Worked exercise: finding the share of Ge replaced by C that gives Si5Ge3Sn2 (Cm) a chosen volume per atom

The task is to find the share of Ge replaced by C that brings the volume per atom of Si5Ge3Sn2 (Cm) to 18.358 Å³, within 0.400 Å³. Each run is a calculation with PBEsol in VASP. Only the settings 0, 33.3, 66.7 and 100 % are available for the calculations.

We begin at 0 %. The result is 23.251 Å³. The first setting lies at the end of the range. Its value is too high. So the search continues on the one side that is left, with 33.3 %. This gives 20.515 Å³.

A straight line through the last two runs reaches the target at about 60 %. The nearest available setting is 66.7 %. It gives 18.275 Å³. The tolerance is met. The search took three runs.